### Finding the biaxial strain in the (0001) plane that gives In2BAs3 (P3m1) a target density

The aim of this search is to find the biaxial strain in the (0001) plane at which the density of In2BAs3 (P3m1) reaches 5.138 g/cm³, within 0.010 g/cm³. Each run is a PBE calculation in VASP. The set of settings for which runs can be carried out is fixed to 0, +1, +2 and +3 %.

At +3 %, the first calculation gives 5.069 g/cm³. So far the value is too low. It is known that stretching a crystal usually lowers its density, and this points to +2 % as the next setting. The run there returns 5.144 g/cm³. The search is complete after two runs, because this value is within the tolerance.